## A computational search of crystals with the rock-salt structure for a specified Debye temperature

The Debye temperature is to be calculated, candidate by candidate, for 11 crystals with the rock-salt structure until one matches 700.35 K within 20.00 K. All runs use CHGNet 0.3.0 in the chgnet package. Earlier calculations give the volume per atom of each candidate:

| candidate | volume per atom (Å³) |
|---|---|
| ZnS | 16.7 |
| AlN | 8.4 |
| YP | 22.9 |
| YAs | 24.8 |
| YBi | 32.0 |
| MoC | 10.5 |
| VN | 8.8 |
| YSb | 30.0 |
| TiC | 10.2 |
| SnSe | 27.8 |
| ZrN | 12.3 |

Guided by earlier results for crystals with the rock-salt structure, in which the Debye temperature is mostly lower where the volume per atom is larger, the search proceeds accordingly. Starting with YAs, we obtain a Debye temperature of 187.41 K. Too low: the next candidate needs a smaller volume per atom. AlN, at 8.4 Å³, yields 940.38 K. The last two results, joined by a straight line, point to a volume per atom of roughly 13.6 Å³. ZrN, with 12.3 Å³, is nearest among those left and returns 379.44 K. From a straight line through the latest two points, the target corresponds to a volume per atom of about 10.1 Å³. We calculate TiC (10.2 Å³), the closest match, and obtain 706.88 K. The search concludes with this crystal, which matches the target.